## Finding the share of Pd replaced by Au at which Pd (fcc) reaches a target lattice parameter a

This search varies the share of Pd replaced by Au for Pd (fcc) until its lattice parameter a comes within 0.01 Å of 3.91 Å. Each run uses PET-MAD-S 1.6 in UPET 0.3.1. Runs are possible only at 0, 25, 75 and 100 %.

A run at 100 % opens the search with 4.15 Å. The opening run takes an extreme setting. Its value comes out too high, so only the settings on one side stay in play. Next is 25 %, which gives 3.97 Å.

A straight line through the last two results puts the target at roughly 0 %. At 0 %, the nearest setting available, the value is 3.91 Å. That is within the tolerance. The search ends after three runs.